### Finding the biaxial strain in the (001) plane that gives ZnSe (zinc blende) the mean nearest-neighbour distance we want

Our goal here is a mean nearest-neighbour distance of 2.471 Å for ZnSe (zinc blende), within 0.001 Å. We vary the biaxial strain in the (001) plane and calculate each setting with PET-MAD-S 1.6 in UPET. Here the calculations cover 0, +0.8, +1.6 and +2.4 % and no other settings.

The first run, at 0 %, gives 2.453 Å.

Right now we are too low. Here the physics helps: stretching a crystal usually moves its atoms apart. That points us to +0.8 %, which gives 2.459 Å.

Fitting a straight line to the last two results, we land at roughly +2.40 %. The closest setting is +2.4 %, and there we get 2.471 Å.

At +2.4 % we get 2.471 Å, which meets the target of 2.471 Å, after three runs in all.